For MgZnO2 (R-3m), the thickness of a film with (11-20) faces is sought at which the electron affinity comes to 3.48 eV, within 0.02 eV. Each run is a calculation with PBE0@PBE in GPAW 26.7.0. These calculations start from structures that had already been relaxed with PBEsol. The set of settings at which calculations were possible is limited to 4.5, 6, 7.5 and 9 Å.

At 9 Å, the initial run yields 3.06 eV.

A value that is too low at an extreme setting leaves only one direction open. Accordingly, 7.5 Å was examined next, and it gave 3.15 eV.

Since the last step fell short, the next run proceeds further in the same direction, to 4.5 Å. It gives 3.47 eV.

Since this agrees with the target of 3.48 eV to within the tolerance, the search concludes after three runs.

All of the calculations mentioned in the preceding paragraphs are summarised below in chronological order.

```
thickness (Å)  electron affinity (eV)
9                                3.06
7.5                              3.15
4.5                              3.47
```